Searching crystals that contain cobalt for a wanted maximum zone-centre phonon frequency without LO shift

Out of 12 crystals that contain cobalt, which one has a maximum zone-centre phonon frequency without LO shift of 263.00 cm⁻¹ (within 8.00 cm⁻¹)? To find out, we calculated the maximum zone-centre phonon frequency without LO shift for the candidates one after the other, using PBEsol in VASP.

The table below lists the mean nearest-neighbour distance of each candidate, taken from earlier calculations.

| candidate | structure | mean nearest-neighbour distance (Å) |
|---|---|---|
| NbCo2Ir | P4/mmm | 2.6093 |
| MnCoOsSi | F-43m | 2.4932 |
| CoSn2 | I4/mcm | 2.7018 |
| Ti3Co3Si2Ge | P-62m | 2.3936 |
| LiCoTe2 | R-3m | 2.6539 |
| Co2Rh | CdI2 type | 2.4670 |
| TiAlCoNi | Pmmm | 2.4811 |
| CoNi2 | CdI2 type | 2.4394 |
| CdCoF4 | Cmmm | 2.0509 |
| TaCoW2 | F-43m | 2.6879 |
| FeCo2Pd | P4/mmm | 2.5534 |
| ZrCo3 | Cu3Au type | 2.6050 |

Our choice was guided by earlier results for crystals that contain cobalt, where those with a larger mean nearest-neighbour distance mostly have a lower maximum zone-centre phonon frequency without LO shift. The first candidate is TaCoW2, and its maximum zone-centre phonon frequency without LO shift comes out as 200.11 cm⁻¹. That falls short of the target. Moving to a smaller mean nearest-neighbour distance, we tried FeCo2Pd at 2.5534 Å, which gives 262.51 cm⁻¹. That is close enough, so this is the one.